# A target strain normal to the plane for YAlN2 (P3m1) and the biaxial strain in the (0001) plane that yields it

Which biaxial strain in the (0001) plane gives YAlN2 (P3m1) a strain normal to the plane of 1.63 %? A result within 0.30 % counts as a hit. Runs are made with PBEsol in Quantum ESPRESSO 7.5. The runs are limited to -3, -1.5, +1.5 and +3 %.

The first setting tried is +1.5 %. It yields −1.75 %. So far the result is too low. Since a crystal that is stretched in a plane usually gets thinner across it, we move to −3 %. The result is 3.03 %. By a straight line through the last two points, the target lies at about −1.7 %. We run at −1.5 %, the nearest setting. This gives 1.59 %. The tolerance is met. The search took three runs in total.